Let us find, among 10 crystals of space group Pm that contain nitrogen, one whose Young's modulus is 181.1 GPa within 8.0 GPa. We calculate the candidates one by one with PET-MAD-S 1.6 in UPET. From earlier calculations we already know the volume per atom of every candidate:

| candidate | volume per atom (Å³) |
|---|---|
| ZrSn2N4 | 16.5 |
| ZrHfTiRuN4 | 10.7 |
| Y2ScIn3N6 | 15.3 |
| Si4GeSnN8 | 11.7 |
| YScAlInN4 | 11.7 |
| Al2Ga4SbP2N3 | 16.2 |
| Zr3TiN2 | 15.1 |
| Al2Ga4Sb2PN3 | 18.6 |
| Ga3BiN4 | 13.3 |
| Al4Ga2In2As5N3 | 18.7 |

For crystals of space group Pm that contain nitrogen, earlier results show the volume per atom and the Young's modulus mostly moving in opposite directions, so a larger volume per atom suggests a lower Young's modulus. That guides our choice.

The first candidate is YScAlInN4. Its Young's modulus comes out as 281.0 GPa.

Too high a result points to a larger volume per atom, and Zr3TiN2, at 15.1 Å³, is calculated next, yielding 216.1 GPa.

From the last two results, a straight line points to a volume per atom of about 16.9 Å³. Among those left, ZrSn2N4 is closest with 16.5 Å³. The calculation gives 70.1 GPa.

A linear estimate from the last two results suggests a volume per atom of roughly 15.4 Å³. We take Y2ScIn3N6, whose volume per atom of 15.3 Å³ is nearest, and get 157.1 GPa.

At this point the exercise has a clear outcome. Following the rule, the wanted crystal should have a volume per atom from 15.1 Å³ to 15.3 Å³, but no untried candidate lies in that interval. Of the crystals we did compute, Y2ScIn3N6 came nearest, with 157.1 GPa. In all, the search took four runs.